# Biaxial strain in the (001) plane as a control parameter for the mean nearest-neighbour distance of CdCu2SnTe2S2 (Fmm2)

The target is a mean nearest-neighbour distance of 2.449 Å for CdCu2SnTe2S2 (Fmm2), within 0.001 Å. The corresponding biaxial strain in the (001) plane is located by a sequence of AM05 calculations in SIESTA. Runs can be performed at 0, +1, +2 and +3 % and at no other settings.

Starting at 0 %, the calculation returns 2.432 Å. The current value is too low. It is known that stretching a crystal usually moves its atoms apart. The search therefore moves to +1 %, which yields 2.440 Å. From a linear estimate based on the last two runs, the target lies at about +2.1 %. The next run is therefore made at +2 %, the nearest available setting, and gives 2.449 Å. The target, 2.449 Å, is thus reached within the tolerance after three runs.